### Selection from films with (010) faces that contain oxygen on the basis of electron affinity

Which of 12 films with (010) faces that contain oxygen has an electron affinity of 4.61 eV, within 0.20 eV? Candidates are calculated one by one, using PBE0@PBE in GPAW. The geometries used here are those obtained from an earlier relaxation with PBE. Previous calculations provide the band gap for each candidate, as follows.

```
candidate     crystal structure    film  band gap (eV)
TaAlO4(010)                Pbcn  11.4 Å          5.995
Zn2CdO3(010)               Imm2  20.4 Å          2.287
ZrHfO4(010)              P2_1/m   3.6 Å          6.212
Si2P2O(010)              Cmc2_1  12.7 Å          2.465
ZnBe3O4(010)               Amm2   6.8 Å          2.848
GeSnO4(010)              P2_1/c   5.0 Å          3.431
HfSiO4(010)                Cmmm  13.1 Å          4.260
MgBe3O4(010)                 Cm   7.1 Å          6.289
LaYO3(010)               P2_1/m   7.6 Å          5.057
HfSnO4(010)              P2_1/m   7.0 Å          5.210
SiGeO4(010)                Cmmm   9.3 Å          4.518
Mg2ZnO3(010)               Immm   8.5 Å          4.811
```

The selection draws on earlier results for films with (010) faces that contain oxygen, in which a larger band gap has mostly been accompanied by a smaller electron affinity. Starting with GeSnO4(010), the electron affinity comes out at 5.88 eV. Since the value is too high, the search moves to a larger band gap and takes SiGeO4(010) (4.518 eV), which yields 4.80 eV. SiGeO4(010) gives 4.80 eV, which satisfies the target. In total, two runs were needed.